## Dependence of the band gap of Al2GaB3N6 (Cm) on strain along [010] under uniaxial stress

At which strain along [010] under uniaxial stress does Al2GaB3N6 (Cm) attain a band gap of 1.34 eV, within 0.01 eV? The question was addressed by a series of vdW-DF-C09 calculations in SIESTA 5.4.2. Calculations are available only at -0.75, 0, +0.75 and +1.5 %.

At 0 %, the first calculation yielded 1.43 eV. A value above the target was obtained, and one run alone gives no direction, so −0.75 % was tried next, with the result 1.34 eV. The required value of 1.34 eV is reproduced within the tolerance. No further settings were tried.